We searched 10 crystals of space group Fddd for a density of 8.3 g/cm³ within 0.3 g/cm³, running SevenNet-0 in SevenNet 0.13.0 on one candidate at a time.

Each candidate's mean atomic mass, known beforehand, is listed here.

\begin{tabular}{lr}
\hline
candidate & mean atomic mass (u) \\
\hline
TiSi2 & 34.68 \\
In2Ir & 140.62 \\
GeO2 & 34.88 \\
RbC8 & 20.17 \\
SnO2 & 50.24 \\
SiO2 & 20.03 \\
TiGe2 & 64.38 \\
Nb & 92.91 \\
TaSi2 & 79.04 \\
TiAl2 & 33.94 \\
\hline
\end{tabular}

In earlier results for crystals of space group Fddd, the density was mostly higher when the mean atomic mass was higher. The candidates were chosen with this in mind.

We started with GeO2, which gave 3.4 g/cm³.

The result was below the target, so Nb came next, at a higher mean atomic mass of 92.91 u. It gave 8.4 g/cm³.

This was the crystal being looked for, and the search ended there.